Matching a target volume per atom among crystals that contain zirconium

The aim is to find, among 10 crystals that contain zirconium, a crystal with a volume per atom of 20.02 Å³ within 0.30 Å³. Candidates are calculated one after another with PBE in VASP 6.6.1. The known values of the mean atomic mass for all candidates are as follows.

| candidate | structure | mean atomic mass (u) |
|---|---|---|
| CaZrCu2Sn2 | R3m | 82.6 |
| ZrTiSnPbO6 | Pmm2 | 56.1 |
| Zr18Co5Sn4 | Pm | 89.3 |
| Zr2HfCN2 | I4/mmm | 66.8 |
| LaZrAlPbO6 | F-43m | 56.0 |
| Lu3ZrN4 | Pm-3m | 84.0 |
| Zr2HfTiSi8 | Cm | 52.8 |
| Zr2Ti3N5 | C2/m | 39.6 |
| ZrTi2O | Cmmm | 50.7 |
| Zr6In16Fe7 | I4/mmm | 95.7 |

Among crystals that contain zirconium, a higher mean atomic mass mostly goes with a larger volume per atom, according to earlier results. The search uses this to choose the next candidate.

The search begins with Zr2HfCN2. Its volume per atom is 12.28 Å³. To bring the value up, the search moves to a higher mean atomic mass. With 95.7 u, Zr6In16Fe7 is chosen, and it gives 19.90 Å³. This crystal is the one that was looked for, and the search ends here.